### Biaxial strain in the (001) plane required for a chosen density of states near the Fermi level in ZrHf2V (Imm2)

Target: a density of states near the Fermi level of 1.432 states/eV per atom for ZrHf2V (Imm2), to within 0.004 states/eV per atom, by varying the biaxial strain in the (001) plane. Calculations were done with PBE in VASP 6.6.1. Calculations can only be run at the following settings: -1, -0.5, 0, +0.5 and +1 %.

A first calculation at 0 % yields 1.377 states/eV per atom. This falls short of the target. To find the direction, a second run at +0.5 % was needed, and it gives 1.391 states/eV per atom. Right direction, not far enough: the run at +1 % yields 1.433 states/eV per atom. That falls within the tolerance, which ends the search after three runs. Interpolated between the runs, +0.988 % would give 1.432 states/eV per atom exactly.